Finding the biaxial strain in the (001) plane that gives YNbSi2O8 (I-4) the wanted density

We want the biaxial strain in the (001) plane at which YNbSi2O8 (I-4) has a density of 5.127 g/cm³, within 0.009 g/cm³. The calculations for this are done with PBE in GPAW. Only the settings -3.6, -2.4, -1.2 and 0 % can be used for the runs, so we have to pick from this list.

Our first run is at 0 %. It gives 4.959 g/cm³. Our result is too low, so we need to move the setting. We know that stretching a crystal usually lowers its density. That points us to -2.4 %, which gives 5.076 g/cm³. A straight line through the last two runs reaches the target at about -3.4 %. The nearest setting available is -3.6 %, and it gives 5.132 g/cm³. That is close enough to the target of 5.127 g/cm³, so the search stops here after three runs.